Take Zr (hcp). We change its pressure until the Poisson's ratio is 0.353, within 0.001. The calculations are PET-OMAD-S, done in UPET. The catch is that runs exist for 0, 1.5, 3 and 4.5 GPa and for nothing in between.

First try: 1.5 GPa. That gives 0.360.
The value is above the target. We do not yet know the direction, so the next run is at 3 GPa. That gives 0.369.
Use the last two points for a linear estimate. That gives about 0.3 GPa. The available setting nearest to it is 0 GPa, with 0.352.
This meets the target 0.353 within the tolerance. No more runs are needed.